Finding a match for a specified shear modulus among crystals that contain chlorine

The goal was to identify which of 9 crystals that contain chlorine has a shear modulus of 14.74 GPa to within 0.20 GPa. For this purpose, the shear modulus was calculated with vdW-DF-C09 in SIESTA 5.4.2, one candidate after another.

Earlier calculations provide the mean nearest-neighbour distance for each candidate, and these values are collected in the following table.

| candidate | mean nearest-neighbour distance (Å) |
|---|---|
| ZnCl2 (R-3m) | 2.46 |
| CaCl2 (R-3m) | 2.74 |
| Cs2ClF (P4/mbm) | 3.00 |
| MnCl2 (R-3m) | 2.52 |
| MgCl2 (CdI2 type) | 2.52 |
| CdCl2 (R-3m) | 2.64 |
| MgCd2Cl6 (P-31m) | 2.56 |
| CdCl2 (CdI2 type) | 2.64 |
| HgCl2 (R-3m) | 2.69 |

Since earlier results for crystals that contain chlorine show that a lower shear modulus is mostly found where the mean nearest-neighbour distance is larger, the search was directed accordingly.

We began with Cs2ClF, for which the calculation yields 12.17 GPa.

The value falls short of the target, and we therefore selected CaCl2, whose mean nearest-neighbour distance of 2.74 Å is smaller. Its calculation gives 11.22 GPa.

Contrary to the rule of thumb, the result for CaCl2 moved away from the target, indicating that the mean nearest-neighbour distance is not the sole factor, and the search continued with the remaining candidates. As the value lies below the target, the search continued with MnCl2, which has a smaller mean nearest-neighbour distance of 2.52 Å and gives 14.62 GPa.

Its value matches the target of 14.74 GPa within the tolerance, so this is the crystal that was sought.